Search over pressure for a chosen lattice parameter a of GaB3Sb2As2 (P3m1)

Calculations with PBEsol in VASP are used to find the pressure at which GaB3Sb2As2 (P3m1) has a lattice parameter a of 3.6690 Å, within 0.0060 Å. Runs are available only at the following settings: 0, 4, 8 and 12 GPa.

At 12 GPa, the first run yields 3.5449 Å.

The current value is too low. Since pressure usually shortens the lattice parameters, the next run uses 8 GPa, which gives 3.5815 Å.

From the last two runs, a linear estimate places the target at about -1.6 GPa. At 0 GPa, the nearest setting available, the result is 3.6724 Å.

The result matches the target 3.6690 Å within the tolerance, so no further runs are needed.